The question is which of 13 crystals of three elements has an effective electron mass equal to 0.417 mₑ to within 0.010 mₑ. Candidates are calculated one after another with HSE06, using VASP.

Values of minimum direct gap for all candidates are available from earlier calculations and are given in the table.

\begin{tabular}{lrr}
\hline
candidate & structure & minimum direct gap (eV) \\
\hline
GaCuS2 & R-3m & 2.544 \\
KTaO3 & cubic perovskite & 4.160 \\
Ca2GeO4 & I4/mmm & 5.633 \\
Bi2SeO2 & I4/mmm & 2.201 \\
Si5SnN8 & Pm & 4.832 \\
GaAgTe2 & I-42d & 1.188 \\
GaCuS2 & I-42d & 2.197 \\
Si3Ge3N8 & C2 & 4.813 \\
ZrIrSb & half-Heusler & 2.600 \\
GaBN2 & R3m & 4.860 \\
AlBN2 & R3m & 5.379 \\
SrSnO3 & Imma & 3.551 \\
Ca6SeS5 & P-62m & 3.901 \\
\hline
\end{tabular}

Among crystals of three elements, a larger minimum direct gap has mostly gone with a larger effective electron mass in earlier results. The next candidate is chosen on this basis.

The search begins with GaCuS2 (R-3m), which gives 0.329 mₑ. Below target. Selecting a larger minimum direct gap: SrSnO3, minimum direct gap 3.551 eV, result 0.315 mₑ. The value for SrSnO3 deviates from the trend expected from its minimum direct gap. Factors other than minimum direct gap evidently contribute. The search goes on. Since the value falls short of the target, the search moves to a larger minimum direct gap. Si3Ge3N8, at 4.813 eV, gives 0.390 mₑ. A straight line through the last two results puts the target at a minimum direct gap of about 5.267 eV. Of the remaining candidates, AlBN2 (5.379 eV) comes nearest. It gives 0.404 mₑ. To raise the result, Ca2GeO4 is chosen, whose minimum direct gap is larger (5.633 eV). Its value is 0.409 mₑ. This crystal is the one sought, and the search ends.